### What biaxial strain in the (001) plane gives Ga2In4Sb3P3 (Cm) the volume per atom we want?

The question here is which biaxial strain in the (001) plane brings the volume per atom of Ga2In4Sb3P3 (Cm) to 26.83 Å³, within 0.05 Å³. We answer it with LDA calculations in SIESTA. Runs are possible at -1.6, -0.8, 0, +0.8 and +1.6 %, and at no other settings.

To begin with, a run at 0 % gives 27.17 Å³. Physics gives a clear hint here, since stretching a crystal usually gives it more volume. As the value so far is too high, the next step is -0.8 %, which yields 26.92 Å³. That step went the right way but not far enough, so the next run is at -1.6 %, further on. It gives 26.67 Å³. The target of 26.83 Å³ turns out to lie in a gap between two neighbouring settings, -1.6 % and -0.8 %. Neither result is within the tolerance, so no setting qualifies. The closer one is -0.8 %, with 26.92 Å³, and a straight-line estimate between them places the target at about -1.09 %.

Here is the full list of runs, set out in the order in which they were made.

| strain (%) | volume per atom (Å³) |
|---|---|
| 0 | 27.17 |
| -0.8 | 26.92 |
| -1.6 | 26.67 |